At what biaxial strain in the (001) plane does the volume per atom of Ni3PtGe4 (Pm) reach 14.98 Å³, within 0.03 Å³? Calculations with PBE in SIESTA answer this. The settings that can be computed are 0, +1.5, +3 and +4.5 %.

The first run, at 0 %, gives 14.72 Å³. The value so far is too low. It is known that stretching a crystal usually gives it more volume. The next setting is therefore +3 %. It gives 15.07 Å³.

The target lies between the results at 0 % and +3 %. The next run is at +1.5 %, between the two. It gives 14.91 Å³. The results for +1.5 % and +3 % lie on either side of 14.98 Å³. These two settings are neighbours, so nothing lies between them. Neither is close enough. +1.5 % comes closest, with 14.91 Å³. Interpolating in a straight line gives about +2.2 %.

The complete set of runs is tabulated here in sequence.

```
strain (%)  volume per atom (Å³)
0                          14.72
3                          15.07
1.5                        14.91
```